Target: a mean nearest-neighbour distance of 1.910 Å for TiSi3C4 (P-4m2), within 0.001 Å. Calculations with PBEsol in VASP search over strain along [001] under uniaxial stress. Available settings for runs: -1.2, 0, +1.2 and +2.4 %, and none in between.

The first run, at +2.4 %, gives 1.914 Å.
It is known that stretching a crystal usually moves its atoms apart. With the current value too high, the next setting is +1.2 %, giving 1.910 Å.
That is close enough to 1.910 Å, within tolerance, so no further run is made.